The aim is to find the strain along [111] under uniaxial stress that brings the density of PbSe (rock salt) to 8.112 g/cm³, to within 0.004 g/cm³. Each run is a calculation with PBEsol in CP2K. Calculations are available only at -3.6, -2.4, -1.2 and 0 %.

The first run, at 0 %, gives 8.082 g/cm³. So far the value is too low. It is known that stretching a crystal usually lowers its density, and this points to -1.2 % as the next setting. The calculation there gives 8.111 g/cm³. That is close enough to the target of 8.112 g/cm³, and the search stops here.